Among 12 crystals of space group Cm, a crystal with a band gap of 2.028 eV, within 0.090 eV, was sought. Candidates were calculated one after another with PBEsol in Quantum ESPRESSO.

Before the search, the mean nearest-neighbour distance of each candidate was known from earlier calculations. The values were these.

```
candidate    mean nearest-neighbour distance (Å)
MgGe2SnN4                                 1.9098
Mg4TeSe2S                                 2.5370
GaAl3N4                                   1.8975
ZnPbS2                                    2.4061
MgVAsO6                                   1.7441
Zr2HfMoC2N2                               2.2276
Al3GaSb4                                  2.6548
TaNbO5                                    1.8834
Sn2Sb2Te4Se                               2.9164
Ga2InP3                                   2.3807
Zr2HfNb2N5                                2.1907
ScAl2InSe6                                2.4977
```

For crystals of space group Cm, earlier results showed that the band gap was mostly smaller where the mean nearest-neighbour distance was larger. The search made use of this.

Ga2InP3 was calculated first and gave 1.051 eV. This was too low, so a crystal with a smaller mean nearest-neighbour distance came next: MgGe2SnN4, with 1.9098 Å. It gave 0.841 eV. MgGe2SnN4 did not follow the expected trend. Its result lay further from the target, showing that more than the mean nearest-neighbour distance mattered, and the search continued from there. A result that low called for a smaller mean nearest-neighbour distance. The next candidate, TaNbO5, with a mean nearest-neighbour distance of 1.8834 Å, gave 2.076 eV. With this result, the crystal that had been sought was found after three runs.